Calculations with PBE, performed in VASP, are used to locate the biaxial strain in the (001) plane at which YAl3O6 (C2/m) has a volume per atom of 11.56 Å³, within 0.02 Å³. Calculations are available only at the following settings: -1.5, -0.75, 0, +0.75 and +1.5 %.

At 0 %, the starting point, the calculation returns 11.68 Å³. It is well established that stretching a crystal usually gives it more volume. As the current result was too high, the setting -1.5 % was the sensible next choice, and it returned 11.44 Å³.

A straight line through the previous two results meets the target at approximately -0.75 %. Running at the nearest available setting, -0.75 %, gives 11.56 Å³. With this result inside the tolerance, the search is complete after three runs.